FeNi (P4/mmm): setting the maximum atomic spin moment by pressure

For FeNi (P4/mmm), the maximum atomic spin moment depends on pressure. Which value gives 2.431 μB, within 0.004 μB? WC calculations in FLEUR MaX-R8.1 decide. Before these calculations, the crystal structures had been relaxed with another method, PBEsol. Each run must use one of the listed settings. These are 0, 2, 4 and 8 GPa.

Run one is at 0 GPa. It yields 2.518 μB. The first run used the setting at one end of the range. Its result was too high. Only settings on one side remain, so 2 GPa comes next. It gives 2.495 μB.

The linear estimate from the last two runs is 7.6 GPa. Nearest to that is 8 GPa, which gives 2.432 μB. Close enough. The target of 2.431 μB is reached, and the search ends after three runs.

All runs so far appear in the next table. They are given in the order in which they were made.

```
pressure (GPa)  max. spin moment of an atom (μB)
0                                          2.518
2                                          2.495
8                                          2.432
```